Crystals that contain oxygen: selection of a crystal with a given density

Among 11 crystals that contain oxygen, a crystal with a density of 5.8 g/cm³ ± 0.2 g/cm³ is sought. Candidates are calculated one after another using MACE 0.3.16 at the MACE-MPA-0+D3(BJ) level.

Known values of the mean atomic mass for all candidates are given in the following table.

| candidate | mean atomic mass (u) |
|---|---|
| LaLuO3 (P3m1) | 72.4 |
| Ti2SnPb3O9 (P4/mmm) | 65.3 |
| Sc4ZrHfO10 (Amm2) | 38.1 |
| RbNaSeO4 (P-3m1) | 35.9 |
| ZrHfTi2O8 (Cmm2) | 41.1 |
| Ba2Ti3PbO9 (P-3m1) | 51.3 |
| LaScAl2O6 (R32) | 33.4 |
| Ti2SnPb3O9 (Cmmm) | 65.3 |
| Sc6TaNbO14 (C2) | 34.9 |
| Mg2Al3GaO8 (Cm) | 23.4 |
| Ca2TiSiO6 (P4/mmm) | 25.2 |

The choice of candidates is guided by earlier results for crystals that contain oxygen, in which a higher mean atomic mass mostly goes with a higher density.

Starting with RbNaSeO4, a value of 3.7 g/cm³ was obtained. Being below the target, the result points to a higher mean atomic mass. For Ba2Ti3PbO9 (mean atomic mass 51.3 u), the calculation gave 6.7 g/cm³. A straight line through the last two results put the target at a mean atomic mass of about 46.7 u. Of the remaining candidates, ZrHfTi2O8 came nearest (41.1 u) and gave 5.9 g/cm³. The result lies within the tolerance, and the crystal is taken as the one that was looked for.